Locating a crystal of required ionisation energy among films that contain potassium

Which of 12 films that contain potassium has an ionisation energy of 5.604 eV, within 0.100 eV? The ionisation energy is calculated with PBEsol in VASP 6.6.1, one candidate at a time. The table below gives the mean nearest-neighbour distance of every candidate, taken from earlier calculations.

| candidate | crystal structure | film | mean nearest-neighbour distance (Å) |
|---|---|---|---|
| KSr2AsI2(11-20) | P-6m2 | 4.5 Å | 3.14 |
| KLaC2O6(010) | Cm | 7.8 Å | 1.54 |
| K2SCl2O5(010) | – | 11 Å, S at the surface | 1.78 |
| KI(001) | rock salt | 17.5 Å | 3.49 |
| KLiZnS2(100) | I-4m2 | 7.8 Å | 2.48 |
| K4TeC4S3N4(010) | – | 13 Å, Te at the surface | 1.73 |
| KBrO4(001) | I4_1/a | 13.0 Å | 1.84 |
| KCu3S2(100) | C2/m | 13.2 Å | 2.34 |
| KMgNiIO6(11-20) | P312 | 10.4 Å | 1.95 |
| KSn2AsBr2(11-20) | P-6m2 | 8.3 Å | 2.92 |
| KCdSb(100) | P4/nmm | 11.9 Å | 3.08 |
| Cs2RbKS6(010) | Cm | 11.4 Å | 2.54 |

For films that contain potassium, earlier results suggest that a larger mean nearest-neighbour distance usually comes with a lower ionisation energy, so the choice follows that trend.

First, KSn2AsBr2(11-20) is calculated, with an ionisation energy of 4.038 eV. This is too low, so a crystal with a smaller mean nearest-neighbour distance is taken next: KCu3S2(100), with 2.34 Å. It gives 3.407 eV. The result for KCu3S2(100) departs from the expected trend and takes the value away from the target, so the mean nearest-neighbour distance cannot be all that matters. The search continues. Since the value falls short of the target, we turn to a crystal with a smaller mean nearest-neighbour distance, KLaC2O6(010) (1.54 Å). Its result is 6.371 eV. A linear estimate places the target near a mean nearest-neighbour distance of 1.75 Å. The next candidate is K4TeC4S3N4(010) (1.73 Å), the closest of those remaining, with a result of 5.573 eV. Since this value is within the tolerance of the target, the crystal is the one sought, found after four runs.